The aim is to identify, among 13 crystals of space group P4/mmm that contain ruthenium, a crystal with a Drude plasma energy within 0.10 eV of 4.99 eV. The Drude plasma energy is obtained with PBEsol in Quantum ESPRESSO for a single candidate at a time.

The table below gives, for each candidate, the volume per atom obtained in earlier calculations.

\begin{tabular}{lr}
\hline
candidate & volume per atom (Å³) \\
\hline
TiGaRu2 & 13.6 \\
TiRu2Ge & 13.7 \\
Al2CuRu & 13.0 \\
Al2RhRu & 13.1 \\
Al2CoRu & 12.3 \\
Al3AuRu2 & 13.9 \\
HfRu2Ge & 15.0 \\
Nb2CuRu & 15.1 \\
Al3CuRu2 & 13.1 \\
RhRu & 13.4 \\
NbAlRu2 & 14.4 \\
Ru2SiGe & 12.9 \\
TiCuRu2 & 13.2 \\
\hline
\end{tabular}

The selection is guided by a trend found earlier for crystals of space group P4/mmm that contain ruthenium: those with a larger volume per atom tend to have a lower Drude plasma energy. Starting with RhRu, one obtains a Drude plasma energy of 9.57 eV. Since the value is too high, Nb2CuRu is calculated next, its volume per atom (15.1 Å³) being larger. The result is 5.00 eV. This crystal therefore meets the requirement, and the search ends.